Among 15 crystals that contain oxygen, which one has a density of 6.28 g/cm³, to within 0.20 g/cm³? Each candidate is calculated in turn with r2SCAN+D3(BJ)-ATM, using the unnamed code. We already know the mean atomic mass of all the candidates. The values are listed below.

| candidate | mean atomic mass (u) |
|---|---|
| CdCu3SiSnO8 (R3m) | 41.3 |
| H5SeC9ClO (P-1) | 14.3 |
| MgZnO2 (R-3m) | 30.4 |
| SrCaTi2O6 (Cmmm) | 31.9 |
| KLiTaNbO6 (R3) | 41.6 |
| LaNbO4 (I4_1/a) | 49.3 |
| CuAg3O2 (R-3m) | 69.9 |
| LaAgTeO (P3m1) | 97.6 |
| MgZn3SiSnO8 (R3m) | 35.4 |
| KSi2BO6 (P2_12_12_1) | 20.2 |
| MgSnO2 (P4/nmm) | 43.8 |
| Si2SnO6 (C2) | 30.1 |
| Zn2SnO4 (spinel) | 44.8 |
| ZrHfTiGeO8 (I-4) | 43.2 |
| SnO2 (I-42d) | 50.2 |

Among crystals that contain oxygen, a higher mean atomic mass has mostly gone with a higher density in earlier results. This helps us decide which candidate to try. First, ZrHfTiGeO8 is calculated, giving a density of 6.97 g/cm³. Since the value is too high, we try MgZn3SiSnO8, whose mean atomic mass is lower at 35.4 u. The result is 5.59 g/cm³. A linear estimate from the last two results suggests a mean atomic mass of about 39.3 u. Among those left, CdCu3SiSnO8 is nearest, with 41.3 u. Its result is 6.16 g/cm³. That matches the target of 6.28 g/cm³ within the tolerance, and the search is complete after three runs.